Which of 9 crystals of space group P4/mmm has a formation energy of -3.2455 eV/atom, within 0.1000 eV/atom? The formation energy is calculated with PBEsol in GPAW, one candidate at a time.

For each candidate, the mean nearest-neighbour distance from earlier calculations is:

| candidate | mean nearest-neighbour distance (Å) |
|---|---|
| ZnRu2Sn | 2.6539 |
| Ce2AlRuO6 | 2.0341 |
| SrGe2PbO6 | 2.0712 |
| TiNiSi2 | 2.5749 |
| Li3TlTe2Se | 2.8443 |
| Al2GaF9 | 1.8333 |
| Al3NiCu2 | 2.5191 |
| MnGe3TeSe3 | 2.7822 |
| Li6SbAs | 2.7143 |

For crystals of space group P4/mmm, earlier results link a larger mean nearest-neighbour distance to a higher formation energy in most cases. The choice follows this rule. First candidate: ZnRu2Sn. Its formation energy comes out as 0.0011 eV/atom. The value lies above the target, so Al2GaF9 is chosen for its smaller mean nearest-neighbour distance, 1.8333 Å. It yields -3.1815 eV/atom. That is close enough to the target, and this crystal is the one looked for.